For ZnS (wurtzite), the isotropic strain giving an energy above the undeformed crystal of 32 meV/atom within 2 meV/atom is located with PBE calculations in the unnamed plane-wave code. Runs exist for +0.6, +1.8, +2.4 and +3 % and for no other setting.

The calculation at +2.4 % comes first and gives 21 meV/atom.

The result is too low. It is known that the energy rises as the crystal is deformed further, which points to +3 %. The run at +3 % gives 32 meV/atom.

The target of 32 meV/atom is thus met within tolerance, after two runs.